The aim was an ionisation energy of 5.740 eV for SrSO3 (P2_1/m), within 0.006 eV, by adjusting the thickness of a film with (010) faces. All runs were PBEsol calculations in GPAW. The set-up only allows runs at 7.9, 10.5, 13.1 and 15.7 Å, so I can't check any intermediate values.

The first run, at 10.5 Å, gave 5.847 eV. Since the result is above the target and one run says nothing about the direction, I ran a second calculation at 15.7 Å, which came to 5.853 eV. Moving that way made matters worse, so the next run was on the other side, at 7.9 Å, and it came out at 5.740 eV. That falls within the tolerance, so no further runs were needed.